The question for this part of the work was which of 11 crystals with the antifluorite structure reaches a transverse speed of sound of 3.47 km/s, within 0.09 km/s. We answered it with PET-OMat-S calculations in UPET, one candidate after another.

The table below gives the mean atomic mass of each candidate, which was known before the search began.

| candidate | mean atomic mass (u) |
|---|---|
| Ir2P | 138.47 |
| In2Ir | 140.62 |
| Co2P | 49.61 |
| Al2Ru | 51.68 |
| Mg2Ge | 40.41 |
| Cu2C | 46.37 |
| Cd2Pt | 139.97 |
| Al2Pt | 83.01 |
| Ga2Pt | 111.51 |
| In2Pt | 141.57 |
| Al2Ni | 37.55 |

Within crystals with the antifluorite structure, earlier results show the mean atomic mass and the transverse speed of sound moving in opposite directions for the most part, with a higher mean atomic mass mostly meaning a lower transverse speed of sound, and this informed the order of the search.

The first candidate was In2Ir, whose transverse speed of sound came out as 1.33 km/s. With the value below the target, we moved to Mg2Ge, whose mean atomic mass of 40.41 u is lower, and found 3.48 km/s. This is the crystal that was sought, so the search ended here after two runs.